**Screening crystals that contain germanium by estimated Vickers hardness**

Calculations with Tersoff in LAMMPS are used to find which of 8 crystals that contain germanium reaches an estimated Vickers hardness of 8.62 GPa, within 0.03 GPa. We go through the candidates one by one.

Before we begin, it helps to see what is known. Earlier calculations give the following mean nearest-neighbour distances for the candidates.

```
candidate  structure  mean nearest-neighbour distance (Å)
Si9Ge           Imm2                                 2.36
Si7Ge3           R3m                                 2.37
SiGe        wurtzite                                 2.40
Si11Ge          Pmm2                                 2.36
Si9Ge5           R3m                                 2.38
Si3Ge          P-4m2                                 2.37
SiGe            Imm2                                 2.38
SiGe7          P-43m                                 2.42
```

For crystals that contain germanium, earlier results suggest a pattern. Where the mean nearest-neighbour distance is larger, the estimated Vickers hardness is mostly higher as well. We let this guide the search.

Our first calculation is for SiGe7. The estimated Vickers hardness is 8.71 GPa.

The value is above the target. We therefore choose Si9Ge5, which has a smaller mean nearest-neighbour distance of 2.38 Å, and obtain 8.31 GPa.

The result falls short of the target. So we look for a larger mean nearest-neighbour distance and take SiGe (wurtzite), with 2.40 Å. Its result is 8.60 GPa.

This crystal meets the target of 8.62 GPa. The search took three runs.